Which pressure gives the target lattice parameter c for H2SeC6S2I2 (P-1)

The question was at which pressure the lattice parameter c of H2SeC6S2I2 (P-1) reached 8.5003 Å, within 0.0300 Å. I answered it with calculations using r2SCAN+rVV10 in the unnamed plane-wave code. I was limited to runs at 0, 2, 4, 6 and 8 GPa, so no intermediate settings were tried.

Starting at 0 GPa, I got 8.8647 Å. With the result too high, I used the fact that pressure usually shortens the lattice parameters to pick the side of the next step. 4 GPa gave 8.4970 Å. The result was within the tolerance, which ended the search after two runs.